On the strain along [001] under uniaxial stress required for a given mean nearest-neighbour distance of ZrTi3O8 (P2)

Calculations with r2SCAN, performed in the unnamed plane-wave code, are used to determine the strain along [001] under uniaxial stress at which ZrTi3O8 (P2) attains a mean nearest-neighbour distance of 1.8860 Å, to within 0.0005 Å. The set of settings at which calculations were possible is limited to -1.6, -0.8, 0, +0.8 and +1.6 %.

Calculated at 0 %, the value is 1.8905 Å. The search has so far produced a value that is too high. As stretching a crystal usually moves its atoms apart, the next run is made at −1.6 %, which returns 1.8859 Å. This lies within the tolerance around the target of 1.8860 Å, and the search ends after two runs.